## Matching a set transverse speed of sound within crystals of space group P-6m2

To find which of 13 crystals of space group P-6m2 reaches a transverse speed of sound of 2.72 km/s within 0.06 km/s, the transverse speed of sound is calculated for one candidate after another with SevenNet-0 in SevenNet 0.13.0.

The volume per atom of each candidate is known from previous calculations:

```
candidate    volume per atom (Å³)
Na6BiP                       27.9
RbHgCO3F                     15.9
ZrCo6Si3Ge3                  12.8
TiNbN2                       10.5
Ta3W2N5                      10.7
La2ScFeO6                    15.0
ZnSiN2                       10.3
Al5CuAg                      16.0
YFePt4                       17.8
Ti4TeSe3                     18.2
Ni2BiSb                      18.6
RbCaCO3F                     15.7
TaWCN                        11.0
```

The choice follows a trend seen in earlier results for crystals of space group P-6m2: where the volume per atom is larger, the transverse speed of sound is mostly lower.

Run 1 is Na6BiP. Its transverse speed of sound is 1.53 km/s. The result falls short of the target. Next is a crystal with a smaller volume per atom, Ni2BiSb (18.6 Å³), which gives 1.66 km/s. This is too low, so the next candidate has a smaller volume per atom: ZrCo6Si3Ge3, with 12.8 Å³. It gives 2.86 km/s. The straight line through the last two results reaches the target at a volume per atom of about 13.5 Å³, and La2ScFeO6 (15.0 Å³) is closest among those left. It gives 2.90 km/s. La2ScFeO6 does not follow the rule of thumb: its result moved away from the target. Other factors besides volume per atom play a part. To bring the value down, RbHgCO3F is taken next, with a larger volume per atom of 15.9 Å³. It gives 1.65 km/s. Too low. The next choice is RbCaCO3F, whose volume per atom is smaller at 15.7 Å³. It yields 2.73 km/s. This is the crystal sought, and the search ends.